We want to know at which strain along [100] under uniaxial stress the effective hole mass of Mg5ZnO6 (C2/m) reaches 1.743 mₑ, within 0.006 mₑ. We answer this with LDA calculations in SIESTA. Runs are available at -3.6, -2.4, -1.2 and 0 % and at no other settings.

The search opens with a run at 0 %, which gives 1.661 mₑ. With the starting setting at the edge of what is available and its result below the target, the search can only proceed in one direction. It moves to -2.4 %, where the calculation returns 1.742 mₑ. With this result inside the tolerance, we stop after two runs.